At which share of V replaced by Cr does the net spin moment per atom of V2Te3 (R-3) reach 0.92 μB, within 0.02 μB? We answer this with PBE calculations in GPAW. Only the settings 0, 25, 50, 75 and 100 % are available for runs.

At 100 %, the calculation gives 1.21 μB. 75 % is tried next and gives 1.10 μB. It was the only direction left, because the first run used an extreme setting and its value was too high.

From a linear estimate the target lies at about 34 %. Running at the nearest setting, 25 %, yields 0.91 μB. With this result inside the tolerance, the search is complete.